To find the number of layers that brings the band gap of GeS (Pnma) to 1.575 eV (within 0.010 eV), I ran a series of rVV10 calculations in the unnamed code. I can only run the calculations at 1, 2, 3 and 4 layers, so the answer has to come from one of those settings.

I started at 3 layers and got 1.509 eV. That falls short of the target. With only one run the direction is unknown, so I checked 4 layers, which gives 1.471 eV. The change moved away from the target, so the next run was at 2 layers, in the other direction, which gives 1.579 eV. That is within the tolerance, so I stopped there.